Our task is to find the pressure for which the Poisson's ratio of NaBr (rock salt) comes to 0.3234, allowing a deviation of 0.0030. The calculations are done with PBEsol in Quantum ESPRESSO. Only a fixed set of settings is available for the runs, namely 0, 2, 4 and 6 GPa.

The first run, at 4 GPa, gives 0.3111. The value is too low so far. Since one result says nothing about the direction, we try a second setting, 0 GPa, and obtain 0.2623. We stepped the wrong way. Going the other way, to 6 GPa, gives 0.3244. That is close enough to the target of 0.3234, and no further runs were needed. In total the search took three runs. If we interpolate between the runs, the setting for exactly 0.3234 comes out at about 5.85 GPa.